Search over pressure for the lattice parameter c of SiGeO4 (Cmmm)

Target: lattice parameter c of 2.7786 Å for SiGeO4 (Cmmm), within 0.0006 Å. Setting to vary: pressure. Calculations with PBEsol in VASP 6.6.1. Settings are limited to 0, 1.5, 3 and 6 GPa. Other values cannot be run.

At 0 GPa the value is 2.7850 Å. Value too high at this point. Pressure usually shortens the lattice parameters, so we try 1.5 GPa next. The run gives 2.7820 Å. By a straight line through the last two points, the target lies at about 3.2 GPa. The run at 3 GPa, the closest setting available, gives 2.7789 Å. This is within the tolerance of the target. The search ends.